Candidates from crystals of space group P-43m that contain antimony with a prescribed transverse speed of sound

We sought, among 9 crystals of space group P-43m that contain antimony, a crystal with a transverse speed of sound of 2.002 km/s, within 0.060 km/s. The transverse speed of sound was calculated for one candidate at a time with MACE-MPA-0+D3(BJ) in MACE.

The table below lists the candidates together with their mean atomic mass, which is known in advance.

\begin{tabular}{lr}
\hline
candidate & mean atomic mass (u) \\
\hline
La4Pt4BiSb3 & 159.19 \\
In4SbP3 & 84.25 \\
Ti4Co4Sb3As & 72.28 \\
Al4Sb3As & 68.52 \\
In4Sb3P & 106.94 \\
GaIn3Sb4 & 112.65 \\
Ti4Co4SbAs3 & 64.48 \\
La4Pt4Bi3Sb & 173.72 \\
Ga3InSb4 & 101.38 \\
\hline
\end{tabular}

For crystals of space group P-43m that contain antimony, earlier calculations indicate that the transverse speed of sound is mostly lower where the mean atomic mass is higher. This relation informed the order in which candidates were examined. The first calculation, for In4SbP3, yields a transverse speed of sound of 2.161 km/s. This is too high, so a crystal with a higher mean atomic mass was chosen next: Ga3InSb4, with a mean atomic mass of 101.38 u. It gives 2.008 km/s. This is the crystal sought, identified after two runs.